The 10 crystals that contain zinc are searched for a minimum direct gap of 2.4 eV, within 0.2 eV, by calculating one candidate at a time with PBE0@PBE in GPAW 26.7.0. Geometries come from a prior relaxation with r2SCAN.

The table gives the mean atomic mass, already known, for every candidate.

| candidate | structure | mean atomic mass (u) |
|---|---|---|
| ZnI2O6 | P2_1 | 46.13 |
| CaZnSi2O6 | C2/c | 25.76 |
| ZnCd2HgTe4 | P3m1 | 125.15 |
| ZnCdSe2 | P-4m2 | 83.93 |
| ZnO | zinc blende | 40.69 |
| LiZnF3 | Pnma | 25.86 |
| Zn3HgSe4 | P3m1 | 89.08 |
| Zn5SeS4 | Imm2 | 53.41 |
| Mg2ZnCd3O6 | P2/m | 45.60 |
| SrCa3Zn2As4 | Amm2 | 63.83 |

Earlier results for crystals that contain zinc show that a higher mean atomic mass mostly goes with a smaller minimum direct gap. This guides the choice among the candidates.

First candidate: ZnO, giving 3.2 eV.

Too high. Next is ZnI2O6, whose mean atomic mass is higher at 46.13 u, giving 5.6 eV.

With ZnI2O6, the result moves away from the target despite its mean atomic mass. The search proceeds. To bring the value down, Zn3HgSe4 with a higher mean atomic mass (89.08 u) is calculated next: 1.8 eV.

A linear estimate from the last two results places the target near a mean atomic mass of 82.30 u. The closest remaining candidate is ZnCdSe2, at 83.93 u, giving 2.4 eV.

With the result inside the tolerance of the target, this crystal is the one sought. The search took four runs.